The aim is a band gap of 1.02 eV for As (Cmce), within 0.04 eV, and the setting to vary is the number of layers. Each run is an r2SCAN+D3(BJ) calculation in VASP. My calculations are limited to the following settings: 1, 2, 3 and 5 layers.

To start, I take 2 layers and get 0.61 eV. This falls short of the target. To see which way the value moves, I add a run at 3 layers and get 0.41 eV. The value moved the wrong way. I try 1 layer, on the opposite side, and obtain 1.04 eV. At 1 layer, with 1.04 eV, the target of 1.02 eV is met after three runs.